Among 11 crystals that contain cadmium, which has an effective electron mass of 0.08 mₑ, within 0.01 mₑ? To find out, we calculated the effective electron mass of one candidate at a time with PBEsol in VASP 6.6.1. Below, the candidates are listed together with their band gap from earlier calculations.

```
candidate            band gap (eV)
MgZnCd2TeSe3 (P1)            1.023
Mg3Cd2O5 (Immm)              1.367
MgCdSi4Sn2O12 (C2)           3.165
Cd2GeSnO6 (R3)               0.827
Mg3CdSeS3 (Pmm2)             1.968
MgCdSe2 (I-42d)              1.488
CsKCd2Cl6 (Fm-3m)            1.691
Ca3CdO4 (Pm-3m)              1.165
MgZnCd2Se4 (P222_1)          1.108
Zn3CdTe3Se (Pmm2)            0.910
Cd4Te2SeS (Amm2)             0.391
```

Earlier results for crystals that contain cadmium show that those with a larger band gap mostly have a larger effective electron mass. We use this to guide the choice of candidates.

The search begins with MgZnCd2TeSe3. Its effective electron mass is 0.10 mₑ.

This is too high, so the next candidate should have a smaller band gap. We chose Zn3CdTe3Se, with a band gap of 0.910 eV, which gives 0.08 mₑ.

The target of 0.08 mₑ is met by Zn3CdTe3Se, with 0.08 mₑ. The search needed two runs.